**Thickness of a film with (110) faces as a control on the electron affinity of HgS (zinc blende)**

We sought the thickness of a film with (110) faces at which the electron affinity of HgS (zinc blende) reached 5.0 eV to within 0.1 eV, using r2SCAN calculations in GPAW. Runs were possible only at 4.2, 10.4, 16.6 and 22.9 Å.

We started at 4.2 Å, which gave 4.3 eV. With the first run at one end of the range and its value too low, the remaining settings all lay on one side. We ran 10.4 Å next and obtained 5.0 eV. The value was within the tolerance, which ended the search.